Search over biaxial strain in the (001) plane for the minimum direct gap of ZrO2 (P4_2/mnm)

The aim is the biaxial strain in the (001) plane at which ZrO2 (P4_2/mnm) has a minimum direct gap of 6.498 eV, within 0.020 eV. Runs with GLLB-SC in GPAW 26.7.0 are used to find it. All calculations use crystal structures relaxed previously with PBEsol. The available settings are limited to 0, +1.2, +2.4 and +3.6 %.

The first run, at 0 %, gives 6.749 eV. With the extreme setting, the first result was too high. The search therefore continued on the one remaining side with +2.4 %, which gave 6.511 eV. This meets the target of 6.498 eV within the tolerance, and the search stops after two runs.